The aim is to find the biaxial strain in the (11-20) plane at which the density of GeTe (R3m) reaches 6.292 g/cm³, within 0.010 g/cm³. Calculations with LDA in CP2K are used to answer this. The choice is limited to -0.8, 0, +0.8 and +1.6 %, because runs were possible only at these settings.

The search begins at +1.6 %, and the result there is 6.219 g/cm³.
Up to this point the value was too low. It is known that stretching a crystal usually lowers its density, so the search moved to +0.8 % and obtained 6.296 g/cm³.
This is within the tolerance, so the search ended after two runs.
Exactly 6.292 g/cm³ would lie at about +0.842 %, based on interpolation between the runs.